Question: which strain along [001] under uniaxial stress gives Si2SnC (Fmm2) a mean nearest-neighbour distance of 1.9997 Å, within 0.0004 Å? It is answered by runs with r2SCAN in VASP 6.6.1. The setting must be one of -1, 0, +1 and +2 %, as no other runs are possible.

A first calculation at 0 % yields 1.9940 Å.

Next step: +2 %, chosen because the value is too low and stretching a crystal usually moves its atoms apart. This run gives 1.9999 Å.

The search therefore ends here, after two runs, with a result close enough to 1.9997 Å.